Using MACE-MPA-0+D3(BJ) in MACE, calculate the shear modulus of 15 crystals of space group Pm that contain sulfur one by one until one comes to 20.04 GPa within 0.90 GPa. The candidates and their formation energies, known from earlier runs:

| candidate | formation energy (eV/atom) |
|---|---|
| AlGa3In4Se4S4 | -0.6117 |
| In4TeSe2S | -0.4520 |
| Bi2TeSeS | -0.3648 |
| Bi4Te3Se2S | -0.3234 |
| Mo4Te6SeS | -0.3852 |
| Hf2Se3S | -1.4633 |
| Bi4Se3SCl4 | -0.8154 |
| W2Mo2SeS7 | -0.9279 |
| Ga8Te2Se5S | -0.5339 |
| Zn3Cd2HgS6 | -0.6814 |
| Sb8TeSe5S6 | -0.3117 |
| HfSnSe2S2 | -0.9684 |
| Zn4CdHgS6 | -0.7096 |
| Bi2Sb6Te6Se5S | -0.2541 |
| ZrHfTi2S8 | -1.4707 |

Earlier results for crystals of space group Pm that contain sulfur show that those with a higher formation energy mostly have a lower shear modulus. Used this to choose the next candidate.

Run 1: Bi4Te3Se2S, with a shear modulus of 14.78 GPa. Going to a lower formation energy because the value is too low: Ga8Te2Se5S, formation energy -0.5339 eV/atom, result 19.47 GPa. This crystal meets the target of 20.04 GPa. Search ended after two runs.